The target is a mean nearest-neighbour distance of 2.549 Å for ReTeS (P-6m2), within 0.001 Å, and the setting to find is the pressure. The runs used PBE+D3(BJ) in VASP 6.6.1. The available settings for runs are 0, 2, 4, 6 and 8 GPa, and no others.

The first run, at 0 GPa, gives 2.554 Å. The value so far is too high. Since pressure usually brings the atoms closer together, the next run was 4 GPa, which gave 2.544 Å. Drawing a straight line through the last two results puts the target near 2.0 GPa. I ran the nearest setting, 2 GPa, and got 2.549 Å. That is close enough to 2.549 Å, so no further runs are needed.